A crystal with a set defect formation energy among boron vacancies in crystals that contain phosphorus

The task is to find a crystal with a defect formation energy of 4.1 eV, within 0.2 eV, among 12 boron vacancies in crystals that contain phosphorus. Calculations run one by one with r2SCAN in VASP 6.6.1.

For each candidate, the outward shift of the neighbours is already known from earlier calculations. The values are:

```
candidate      crystal structure                                     defect  mean outward shift of neighbours (Å)
BP                      wurtzite                B vacancy, cell of 35 atoms                                  0.03
B12AsP                       R3m  B vacancy (site 3 of 4), cell of 55 atoms                                  0.04
InBP2                        R3m                B vacancy, cell of 27 atoms                                 −0.28
BPO4                         I-4                B vacancy, cell of 29 atoms                                  0.11
B3PN2                       P3m1  B vacancy (next to 3 N), cell of 23 atoms                                  0.17
B2AsP                      P-4m2                B vacancy, cell of 31 atoms                                  0.01
B6PN5                         R3  B vacancy (site 4 of 4), cell of 47 atoms                                  0.29
B12BiSb2As3P6                 Pm  B vacancy (site 4 of 9), cell of 23 atoms                                 −0.01
GaBP2                        R3m                B vacancy, cell of 27 atoms                                 −0.32
B3AsP2                     I-4m2  B vacancy (next to 4 P), cell of 29 atoms                                  0.04
B6P                         R-3m  B vacancy (next to 6 B), cell of 27 atoms                                  0.04
InBSbP                       R3m                B vacancy, cell of 27 atoms                                 −0.47
```

Among boron vacancies in crystals that contain phosphorus, a larger outward shift of the neighbours mostly goes with a higher defect formation energy. This is known from earlier results. The search uses it to pick candidates.

First: the B vacancy in B6P. Result: 4.7 eV. The value is too high, so the search moves to a smaller outward shift of the neighbours. The B vacancy in B2AsP has 0.01 Å, and its result is 3.4 eV. The value is too low, so the search moves to a larger outward shift of the neighbours. The B vacancy in BP has 0.03 Å, and its result is 4.1 eV. This is the crystal the search was for. The search ends.